This search looked for the strain along [001] under uniaxial stress at which In4AsP3 (Amm2) had a uniaxial stress of 0.92 GPa, within 0.09 GPa. All runs used MACE-MPA-0 in MACE. Runs could be carried out only at -2, -1, +1 and +2 %.

We started at −1 %, which gave −0.44 GPa.

So far the value had been too low. It is established that more stretching needs more tensile stress, so +1 % was chosen for the next run, and it gave 0.45 GPa.

Drawing a straight line through the last two results gave about +2.1 % for the target. The run at +2 %, the nearest possible setting, gave 0.92 GPa.

The value fell within the tolerance around the target of 0.92 GPa, which ended the search.